## A target ionisation energy among films that contain hafnium

The aim is to find, among 13 films that contain hafnium, one with an ionisation energy of 6.70 eV, to within 0.20 eV. The ionisation energy is calculated with PBE in VASP 6.6.1, one candidate at a time.

For each candidate, the band gap from earlier calculations is as follows.

```
candidate         crystal structure    film  band gap (eV)
HfAlN2F(11-20)                P-6m2   8.3 Å          0.491
Li2HfN2(10-11)                P-3m1   5.0 Å          1.460
HfSnO4(100)                    C2/m  10.5 Å          1.637
HfAl2CdO6(11-20)              P-3m1   3.4 Å          2.841
ZrHfS4(100)                   I-4m2  10.1 Å          1.014
ZrHfC2(10-10)                  R-3m   3.8 Å          0.391
ZrHfO4(010)                      Pc  10.1 Å          3.353
HfO2(100)                    Pca2_1  13.2 Å          4.150
CaHfPN(11-20)                   R3m   3.5 Å          1.883
MgHf2O5(001)                   Cmcm  15.7 Å          3.606
HfVO4(010)                       Pc   4.9 Å          0.287
Sr2HfSnO6(100)                 I4/m   5.8 Å          2.834
SrHfCO(11-20)                   R3m   5.2 Å          0.389
```

For films that contain hafnium, earlier data link a larger band gap to a higher ionisation energy in most cases, and this steers the selection.

The first candidate is CaHfPN(11-20), with an ionisation energy of 4.58 eV.

The result falls short, so a larger band gap is tried: MgHf2O5(001), at 3.606 eV, gives 5.43 eV.

As the value is below the target, HfO2(100) is chosen next for its larger band gap of 4.150 eV. It yields 7.03 eV.

Search closed without a match. On the results so far and the rule guiding the search, the wanted crystal should have a band gap between 3.606 eV and 4.150 eV, but none of the untried candidates falls within that range. The nearest result was that of HfO2(100), at 7.03 eV.